We have 15 crystals that contain hafnium and want the one with a volume per atom of 10.591 Å³, allowing 0.500 Å³. The volume per atom is calculated with PBE in VASP for one candidate at a time. Before starting, here is the mean atomic mass of every candidate:

| candidate | mean atomic mass (u) |
|---|---|
| HfGePb2N4 (Cm) | 90.19 |
| MgHfIn2O6 (P-6m2) | 52.84 |
| HfTi3VN5 (Cm) | 44.31 |
| HfTiSn2S8 (C2/m) | 60.02 |
| Hf2Ge3Sn (I-4m2) | 115.60 |
| MgHf2ZnO6 (R3) | 54.27 |
| HfW3N4 (Cmmm) | 98.25 |
| HfNb2CN2 (I4/mmm) | 67.39 |
| Hf6TaCr3B8 (P6/mmm) | 83.02 |
| Hf3Ti5N8 (P4mm) | 55.43 |
| HfV2WO8 (Pmmm) | 49.35 |
| HfSiSe4 (Cmmm) | 87.08 |
| HfTaNb2Si4 (Pmmm) | 82.20 |
| Zr3HfMo2N6 (P-3m1) | 60.68 |
| HfTaIn2Si2 (P-3m1) | 107.54 |

To choose the next candidate, we use a trend seen in earlier results for crystals that contain hafnium: those with a higher mean atomic mass mostly have a larger volume per atom.

Starting with HfTaIn2Si2, we get a volume per atom of 18.660 Å³.

The result is above the target. We therefore pick a crystal with a lower mean atomic mass, HfTaNb2Si4 (82.20 u), and get 16.264 Å³.

We need a lower result, which points to a lower mean atomic mass. Zr3HfMo2N6, with 60.68 u, gives 11.603 Å³.

The last two results, joined by a straight line, point to a mean atomic mass of about 56.01 u. Among those left, Hf3Ti5N8 is closest at 55.43 u. It gives 10.518 Å³.

That is close enough to the target of 10.591 Å³, so the search ends with this crystal after four runs.